The aim is the biaxial strain in the (110) plane at which MnNi3 (Cu3Au type) has a volume per atom of 10.22 Å³ (tolerance 0.02 Å³). Runs were done with LDA in VASP. Only -1.6, -0.8, 0, +0.8 and +1.6 % can be run, and nothing in between.

First run, at 0 %: 10.32 Å³.

Current result: too high. Stretching a crystal usually gives it more volume, so the correction points one way, and -0.8 % is the next run. It gives 10.22 Å³. That is within the tolerance of the target, so the search stops here after two runs.